A search over strain along [001] under uniaxial stress for a chosen density of CsAuCl3 (I4/mmm)

Calculations with PBEsol in VASP 6.6.1 were used to determine at which strain along [001] under uniaxial stress the density of CsAuCl3 (I4/mmm) came to 4.924 g/cm³, within 0.005 g/cm³. Runs could be performed only at 0, +0.8, +1.6 and +2.4 %.

A first run was made at 0 % and gave 4.991 g/cm³.

At this stage the result was too high. It is known that stretching a crystal usually lowers its density, so the search moved to +1.6 %. There the value was 4.927 g/cm³.

The result lay within the tolerance of the target, so the search for 4.924 g/cm³ was complete after two runs.